### Finding a crystal with the wanted band gap among crystals that contain lead

Our target is a band gap of 1.846 eV, within 0.080 eV, among 14 crystals that contain lead. The band gap is calculated one crystal at a time with optB88-vdW in SIESTA.

The table lists the formation energy of each candidate, as known from earlier calculations.

| candidate | formation energy (eV/atom) |
|---|---|
| Zr3CuAu3Pb2 (P-62m) | -0.15 |
| Y2ZrPbO6 (R32) | -3.14 |
| Zr3Cu3AuPb2 (P-62m) | -0.12 |
| SrYPb6 (Fm-3m) | -0.37 |
| Y2TiPbO6 (R32) | -3.03 |
| Ba2ZrPbO6 (Fm-3m) | -2.94 |
| CdPbPF (P4/nmm) | -0.95 |
| SnPbCO (P3m1) | 0.01 |
| Pb2SeSO6 (Pm) | -1.21 |
| Ti2SnPb3O9 (P4/mmm) | -2.27 |
| SiPbN2 (P3m1) | -0.28 |
| PbO (Pbcm) | -1.26 |
| SnPbO3 (Amm2) | -1.63 |
| CaTi2PbO6 (P4mm) | -3.08 |

We can use a trend from earlier results. For crystals that contain lead, the band gap is mostly smaller where the formation energy is higher.

The first candidate, Zr3CuAu3Pb2, comes out at 0.000 eV. The value is too low. Going to a lower formation energy, the next candidate is Ti2SnPb3O9 at -2.27 eV/atom, giving 1.851 eV. So this is the crystal we wanted, and the search ends here.